Finding the biaxial strain in the (010) plane at which LaSO (Cmce) reaches a target mean nearest-neighbour distance

The mean nearest-neighbour distance of LaSO (Cmce) is to be brought to 2.265 Å, within 0.001 Å, by choosing the biaxial strain in the (010) plane. The calculations use VASP with r2SCAN. Calculations can be done at -3.6, -2.4, -1.2 and 0 % and at no other setting.

The first run, at 0 %, gives 2.289 Å. It is known that stretching a crystal usually moves its atoms apart. With the current value too high, the search continues at -1.2 %, which yields 2.281 Å. A linear estimate from the last two runs puts the target at about -3.6 %. The nearest available setting, -3.6 %, gives 2.265 Å. This is within the tolerance, and the search ends.